This study addressed the thickness of a film with (11-20) faces required for a density of states near the Fermi level of 1.353 states/eV per atom in TiCu (WC type), within 0.001 states/eV per atom. The density of states near the Fermi level was calculated with PBE using GPAW 26.7.0. Only the settings 4.1, 5.4, 6.8 and 8.1 Å were available for the calculations.

We started at 6.8 Å and obtained 1.288 states/eV per atom.

The value so far was too low, so a second calculation was performed at 4.1 Å to determine the direction. This gave 1.353 states/eV per atom. This value fell within the tolerance, so the search was concluded after two runs.